Adjustment of pressure to set the mean nearest-neighbour distance of Al3Pt2 (P-3m1)

At which pressure does the mean nearest-neighbour distance of Al3Pt2 (P-3m1) come to 2.5142 Å, within 0.0050 Å? Runs with EAM in LAMMPS were made to find out. Runs were possible only at the following settings: 0, 4, 8, 12 and 16 GPa.

At 0 GPa, the first run gave 2.5674 Å. The next setting, 8 GPa, was chosen on the side indicated by the fact that pressure usually brings the atoms closer together, as the value so far was too high. It gave 2.5154 Å. This was close enough to 2.5142 Å, and the search was closed after two runs.